A search was made for the isotropic strain that brought the shortest interatomic distance of Ag2O (Pn-3m) to 2.079 Å, within 0.002 Å, using calculations with PBEsol in the unnamed plane-wave code. The calculations were restricted to 0, +0.6, +1.2, +1.8, +2.4 and +3 %, and no other settings were available.

Starting at +1.8 %, the calculation gave a value of 2.075 Å. The current value was too low, and because stretching the lattice lengthens the bonds, the search turned to the side this implied. At +2.4 % the result was 2.087 Å. The search therefore found no suitable setting. Of the two neighbouring settings +1.8 % and +2.4 %, whose results lay on either side of the target of 2.079 Å, +1.8 % was closer, with 2.075 Å. Linear interpolation gave an estimate of about +2.00 %.